The task is to find which of 11 oxygen interstitials has a defect formation energy of 1.84 eV, to within 0.30 eV. We work through the candidates one by one. The calculations use PBE in CP2K.

For each candidate, the maximum shift of a host atom is already known from earlier calculations. The table shows these values.

```
candidate    crystal structure                                                                      defect  max. shift of a host atom (Å)
CaHfAs2                   R-3m  O interstitial, −0.5% biaxial strain in the (0001) plane, cell of 29 atoms                          0.367
Hf3SnO8                  P-43m                                            O interstitial, cell of 25 atoms                          1.127
SiGe2Sn                  P-4m2                                            O interstitial, cell of 33 atoms                          0.579
ZnAl6Pd                   Pmmm                                            O interstitial, cell of 33 atoms                          0.137
LuNiSb            half-Heusler                                            O interstitial, cell of 25 atoms                          0.466
SnO2                  P4_2/mnm                                            O interstitial, cell of 25 atoms                          0.729
Cs4TiGeCl12               R-3m                                            O interstitial, cell of 37 atoms                          1.086
BaSr2Ti3O9              P4/mmm                                            O interstitial, cell of 31 atoms                          0.476
ZrHfO4                  I4_1/a                                            O interstitial, cell of 25 atoms                          0.637
MgO                       R-3m   O interstitial, −2.4% biaxial strain in the (111) plane, cell of 33 atoms                          0.689
ZrSO                    P4/nmm                                            O interstitial, cell of 25 atoms                          0.510
```

Earlier results for oxygen interstitials show a trend. Those with a larger maximum shift of a host atom mostly have a higher defect formation energy. I used this to choose the next candidate. Our first candidate is the O interstitial in ZnAl6Pd, with a calculated defect formation energy of -3.24 eV. Since the result is too low, we look for a larger maximum shift of a host atom. The O interstitial in SiGe2Sn has 0.579 Å. Its result is -2.28 eV. That value is too low. We move to a larger maximum shift of a host atom and take the O interstitial in SnO2, whose maximum shift of a host atom is 0.729 Å. The result is 4.59 eV. Fitting a straight line to the last two results, we expect the target at a maximum shift of a host atom of about 0.669 Å. The best match left is the O interstitial in MgO, with 0.689 Å. This gives 8.11 eV. For the O interstitial in MgO, the result went the wrong way. The rule of thumb does not hold here. The maximum shift of a host atom alone does not decide the result. The search goes on. Since the result is too high, we look for a smaller maximum shift of a host atom. The O interstitial in ZrHfO4 has 0.637 Å. Its result is 1.96 eV. This is within the tolerance. So this crystal is the one, found after five runs.